Which of 12 crystals that contain lithium has a bulk modulus of 117 GPa, within 3 GPa? Each candidate is calculated in turn. The calculations use SevenNet-0 in SevenNet 0.13.0.

Earlier calculations supply the formation energy. The table gives it for every candidate.

```
candidate	structure	formation energy (eV/atom)
Li2VFeS4	C2/m	-0.89
Li2NbOsO6	R3	-1.92
Li4Ag4S3O	Imm2	-0.73
Li7TiO6	R3	-2.07
LiCoIrSi	P3m1	-0.53
LiGa2	P6/mmm	-0.28
Li4Mg	C2/m	-0.02
Li2TaBiO6	R3	-1.97
LiLaGeP2	Pmmm	-0.73
KLi4TaO5	P-1	-2.31
Li3IrN	Pm-3m	0.49
Li2Ta2PbO7	I4/mmm	-2.48
```

Earlier results for crystals that contain lithium show a trend. Those with a higher formation energy mostly have a lower bulk modulus. This guides the choice. The rule applies only to crystals that contain lithium.

The first candidate is LiGa2. Its bulk modulus comes out at 41 GPa. That is too low. The next candidate has a lower formation energy. It is Li2NbOsO6, with a formation energy of -1.92 eV/atom. It gives 115 GPa. This is the crystal sought. The search is complete.